Question: which of 8 crystals of space group R3m that contain phosphorus has a maximum zone-centre phonon frequency without LO shift of 432.72 cm⁻¹, within 4.00 cm⁻¹? The maximum zone-centre phonon frequency without LO shift is calculated for one candidate at a time, with MACE-MPA-0+D3(BJ) in MACE.

Listed here: bulk modulus for every candidate, taken from earlier calculations.

| candidate | bulk modulus (GPa) |
|---|---|
| Al3Ga2As3P2 | 86.99 |
| Ga4InAs2P3 | 76.05 |
| Ga2AsP | 80.75 |
| In5SbAs2P2 | 58.38 |
| Al2AsP | 96.14 |
| Al2GaIn4P7 | 81.63 |
| Ga5SbAs2P2 | 72.27 |
| Al5SbAs2P2 | 86.70 |

For crystals of space group R3m that contain phosphorus, earlier results link a higher bulk modulus with a higher maximum zone-centre phonon frequency without LO shift in most cases. Candidates are picked with this in mind.

First candidate: Ga5SbAs2P2, with a maximum zone-centre phonon frequency without LO shift of 367.65 cm⁻¹. To bring the value up, Al3Ga2As3P2 is chosen (bulk modulus 86.99 GPa, higher). Result: 434.88 cm⁻¹. That matches. Search done after two runs.